Using the unnamed code at the HSEsol level, I search 10 crystals of space group C2/m for a band gap of 1.0 eV, with a tolerance of 0.1 eV, calculating one candidate at a time. For the crystal structures, I relied on a prior relaxation performed with PBE. The mean atomic mass is already known for every candidate and is listed below.

| candidate | mean atomic mass (u) |
|---|---|
| TiO2 | 26.6 |
| GdGa3O6 | 46.2 |
| AlGa6N7 | 38.8 |
| In2O3 | 55.5 |
| CdPb5Te6 | 159.5 |
| ZrTiZn2O6 | 36.6 |
| Sc3AlN4 | 27.2 |
| Al2O3 | 20.4 |
| ZnGeO3 | 37.2 |
| ScAl3Ga2N6 | 29.1 |

In earlier results for crystals of space group C2/m, candidates with a higher mean atomic mass mostly showed a smaller band gap. I choose the next candidate accordingly. A first calculation for Sc3AlN4 yields 1.3 eV. With the result above the target, I move to ZrTiZn2O6, whose mean atomic mass of 36.6 u is higher. The calculation gives 3.8 eV. Contrary to the rule of thumb, ZrTiZn2O6 lies further from the target, which shows that the mean atomic mass alone does not decide the outcome. Since the value is too high, the next candidate should have a higher mean atomic mass. I take In2O3 (55.5 u), which yields 2.2 eV. The value lies above the target, so I select CdPb5Te6, with a higher mean atomic mass of 159.5 u. I find 1.0 eV. This crystal is the one sought, as its value is close enough to 1.0 eV to meet the tolerance.